The task is set for AlN (wurtzite). At which biaxial strain in the (0001) plane does its volume per atom come to 10.378 Å³, within 0.020 Å³? Calculations with PBEsol in Quantum ESPRESSO are used to answer this. No settings other than -0.75, 0, +0.75 and +1.5 % can be used for the runs.

The first run is made at +1.5 %. It gives 10.695 Å³.
+0.75 % is chosen next. The reason is that the current value is too high and stretching a crystal usually gives it more volume. The run at +0.75 % gives 10.588 Å³.
By a linear estimate, about −0.72 % is needed. This is rounded to −0.75 %. There, 10.368 Å³ is obtained.
The result is close enough to 10.378 Å³, and the search is complete.